The maximum zone-centre phonon frequency without LO shift of crystals of space group R-3: a targeted search

The aim is to find, among 14 crystals of space group R-3, a crystal whose maximum zone-centre phonon frequency without LO shift is 252.22 cm⁻¹ to within 30.00 cm⁻¹. Candidates were calculated one after another using PBEsol in VASP 6.6.1.

For each candidate, the volume per atom has already been calculated. These values are collected below.

```
candidate  volume per atom (Å³)
LaMg2TaO6                 12.77
SrSnO3                    14.70
CsSbF6                    18.28
CsAlC2O6                  13.02
ScInBi2O6                 14.28
MgTiB2O6                   9.09
CaPbC2O6                  13.33
MgHfO3                    11.34
MgGeSe3                   22.25
MgHfB2O6                   9.73
TeSO6                      9.59
MgZrB2O6                   9.86
Na2NbSbO6                 11.73
Li2MgC2O6                  9.09
```

In earlier results for crystals of space group R-3, crystals with a larger volume per atom have mostly shown a lower maximum zone-centre phonon frequency without LO shift. This observation is used to choose among the candidates.

For MgHfB2O6, the first candidate, the calculated maximum zone-centre phonon frequency without LO shift is 1225.61 cm⁻¹.

To lower the result, a candidate with a larger volume per atom is needed. CsSbF6, at 18.28 Å³, gives 631.12 cm⁻¹.

As the result exceeds the target, the search moves to a larger volume per atom. The next candidate, MgGeSe3 (22.25 Å³), yields 261.86 cm⁻¹.

Since the value is within the tolerance, this crystal is identified as the one sought, and no further candidates need to be examined.